**Setting the Drude plasma energy of Ti (fcc) by means of pressure**

This section looks for the pressure that gives Ti (fcc) a Drude plasma energy of 6.105 eV, within 0.030 eV. All runs use LDA in Elk. A prior relaxation with PBEsol provided the structures for these calculations. Calculations are available only at 0, 4, 8 and 12 GPa.

The first run is at 4 GPa. It gives 6.342 eV.

The result is too high. A single run cannot show the direction. The next run is at 0 GPa, and it gives 6.115 eV.

This value is close enough to the target. The search is complete.